At which pressure does the lattice parameter a of MgCdS2 (R-3m) come to 3.673 Å, within 0.007 Å? We settle this by calculations with r2SCAN in GPAW. Calculations are available only at the following settings: 0, 4, 8 and 12 GPa.

We begin at 0 GPa and obtain 3.772 Å. The value so far is too high. Since pressure usually shortens the lattice parameters, the next setting to try is 4 GPa, which gives 3.717 Å. Following a straight line through the previous two results leads to about 7.2 GPa, so the next run is at 8 GPa. It gives 3.670 Å. This is within the tolerance, so the search ends here after three runs.